The goal is a band gap of 0.95 eV, within 0.02 eV, for AlGaCu2O4 (P-3m1), and the setting we vary is the biaxial strain in the (10-10) plane. All runs use PBEsol in the unnamed code. The calculations can only be carried out at 0, +1.2, +2.4 and +3.6 %, so the answer has to come from among these settings.

Starting from +2.4 %, the result is 1.08 eV. Since the value is too high and one point alone gives no direction, we try 0 % next, which yields 1.37 eV. Fitting a straight line through the two most recent results gives about +3.5 %, and the nearest setting, +3.6 %, yields 0.95 eV. That is close enough to the target of 0.95 eV, and no further runs are needed.